The aim is an in-plane stress of -3.560 GPa for ZrHfO4 (P2_1), within 0.600 GPa, and the setting to vary is the biaxial strain in the (100) plane. Each run is a PBE calculation in VASP. For this question I work with the settings -1.6, -0.8, +0.8 and +1.6 % only, because those are the ones at which a run can be done.

I begin at +1.6 %, which gives 5.757 GPa.

Since the value is too high and more stretching needs more tensile stress, I shift to +0.8 %. The result there is 3.003 GPa.

A linear estimate based on the last two runs points to about -1.11 %. At -0.8 %, the nearest available setting, the result is -3.205 GPa.

This is near enough to -3.560 GPa, and the search is finished.